### Selecting from crystals of space group Cm that contain arsenic by band gap

Which of 15 crystals of space group Cm that contain arsenic has a band gap of 2.11 eV, within 0.06 eV? We calculate the band gap one candidate at a time with HSE06 in VASP. Structures were relaxed beforehand with PBEsol. Each candidate's mean atomic mass is available beforehand:

| candidate | mean atomic mass (u) |
|---|---|
| Al3Ga3SbAs3P2 | 58.22 |
| Al4SbAs2P | 51.31 |
| Zn3Al3As2PS3 | 46.17 |
| Al3Ga5As4P4 | 53.32 |
| Ga3In3AsP5 | 65.29 |
| Al6SbAs4P | 51.19 |
| Al3In3Sb4As2 | 88.52 |
| GaAl3As4 | 56.29 |
| Al6Sb3As2P | 59.00 |
| Al2GaAs2P | 50.75 |
| Ga3In3As5P | 79.93 |
| Al3InSb2AsP | 68.15 |
| Al3In3Sb2As2P2 | 73.39 |
| AlGaIn4As5P | 80.13 |
| Ga2In4SbAs2P3 | 80.27 |

For crystals of space group Cm that contain arsenic, earlier results link a higher mean atomic mass mostly to a smaller band gap. This guides the selection.

1. The calculation begins with AlGaIn4As5P and yields 0.97 eV.
2. To raise the result, the next candidate has a lower mean atomic mass: Al3Ga5As4P4 at 53.32 u, yielding 2.03 eV.
3. A linear estimate places the target near a mean atomic mass of 51.30 u. The closest remaining candidate, Al4SbAs2P at 51.31 u, yields 1.55 eV.
4. Against the rule of thumb, the value for Al4SbAs2P moved away from the target. The mean atomic mass is therefore only a partial guide, and the search proceeds. To raise the result, the next candidate has a lower mean atomic mass: Zn3Al3As2PS3 at 46.17 u, yielding 2.53 eV.
5. A straight line through the last two results puts the target at a mean atomic mass of about 48.37 u. Of the remaining candidates, Al2GaAs2P (50.75 u) comes nearest and gives 2.10 eV.

The search stops here: this is the crystal sought.